**Matching a wanted density within a set of crystals of space group Cmmm**

We search 8 crystals of space group Cmmm for a density of 3.458 g/cm³, within 0.300 g/cm³, running PBE in VASP for one candidate at a time.

The mean atomic masses of all candidates are available beforehand and listed here:

| candidate | mean atomic mass (u) |
|---|---|
| WCl | 109.65 |
| Ge2Sb2S | 84.17 |
| Y3C2 | 58.15 |
| Sr2B3 | 41.53 |
| SnBi2O | 138.17 |
| MgSi2N2 | 21.70 |
| TbW2Si3 | 101.81 |
| BaSi2C2 | 43.50 |

We choose candidates with one rule in mind: in earlier results for crystals of space group Cmmm, those with a higher mean atomic mass mostly had a higher density. The calculation for Sr2B3, our first candidate, gives a density of 2.553 g/cm³. That's too low, so next is a crystal with a higher mean atomic mass: Y3C2, at 58.15 u. It gives 4.647 g/cm³. Drawing a straight line through the two latest results gives a mean atomic mass of about 48.71 u. We take BaSi2C2, at 43.50 u the closest of those left, and get 3.641 g/cm³. The value is within the tolerance, so the search ends with this crystal after three runs.